We screen 13 crystals of three elements for a maximum zone-centre phonon frequency without LO shift of 184.0 cm⁻¹, with a tolerance of 20.0 cm⁻¹. Each calculation uses HSE06 in the unnamed code and treats a single candidate.

For each candidate, the volume per atom is known from previous calculations. These values are shown below.

```
candidate  structure  volume per atom (Å³)
Sr2MnO3         Immm                  14.7
AlAgS2          P3m1                  18.4
Al3NiAg2      P4/mmm                  14.8
AuPd2Sn       P4/mmm                  16.9
ZrV2C           Cmcm                  12.7
V6SnPb          Pm-3                  15.0
InPd2Sn       P4/mmm                  18.6
Nb2CoSi2        Immm                  13.8
ZrVO4             Pc                  10.6
Fe2PtSi        F-43m                  12.9
MgSn2Bi2        R-3m                  29.9
Zr2VC3         P-3m1                  11.4
In7Au4Sn       P-43m                  23.9
```

Earlier results for crystals of three elements show that a larger volume per atom mostly goes with a lower maximum zone-centre phonon frequency without LO shift. This trend guides the choice of candidates.

AlAgS2 is calculated first. The result is 448.3 cm⁻¹. Since the value is above the target, we try MgSn2Bi2, with a larger volume per atom of 29.9 Å³. This gives 157.2 cm⁻¹. The result is too low. We therefore pick a crystal with a smaller volume per atom: In7Au4Sn, at 23.9 Å³. It gives 146.1 cm⁻¹. Contrary to the trend, In7Au4Sn takes us further from the target. This shows that the volume per atom does not decide everything. We continue. Since the value is below the target, we try InPd2Sn, with a smaller volume per atom of 18.6 Å³. This gives 171.0 cm⁻¹. InPd2Sn gives 171.0 cm⁻¹. This satisfies the target of 184.0 cm⁻¹.